**A crystal of the required elastic constant C13 among crystals of space group P6_3mc**

The target was an elastic constant C13 of 100 GPa, with a tolerance of 3 GPa, and the candidates were 9 crystals of space group P6_3mc. Each run used SevenNet-0 in SevenNet 0.13.0 and covered a single candidate.

Earlier calculations had given the formation energy for every candidate. These values are collected in the following table.

```
candidate  formation energy (eV/atom)
VMnFe4                        −0.0481
CaAlAsO                       −1.8123
LiRuN                         −0.1300
CaGaAsO                       −1.5681
NbMnFe4                       −0.0978
CaInAsO                       −1.4101
ZrSi2C3                       −0.1287
ErNbInC                       −0.4947
MgAuSn                        −0.3892
```

The choice was guided by earlier results for crystals of space group P6_3mc: among them, a higher formation energy mostly came with a higher elastic constant C13. For the first candidate, LiRuN, the calculation gave 36 GPa. The value lay below the target, so the search moved to a higher formation energy. For VMnFe4, with −0.0481 eV/atom, the calculation gave 99 GPa. This crystal fell within the tolerance, so the search was complete after two runs.